## The density of ScZr3N (Cmcm) as a function of the share of Zr replaced by Hf

This search aims to find the share of Zr replaced by Hf at which ScZr3N (Cmcm) attains a density of 8.9 g/cm³, to within 0.2 g/cm³, using PBE calculations in SIESTA 5.4.2. Runs were possible at 0, 33.3, 66.7, 83.3 and 100 % and at no other settings, which limits the question to these points.

At 33.3 %, the initial run gives 7.3 g/cm³. The result lies below the target, and with only one run the direction is unknown, so a second run follows at 66.7 %, giving 8.9 g/cm³. The value is therefore acceptable, and the search concludes after two runs in total.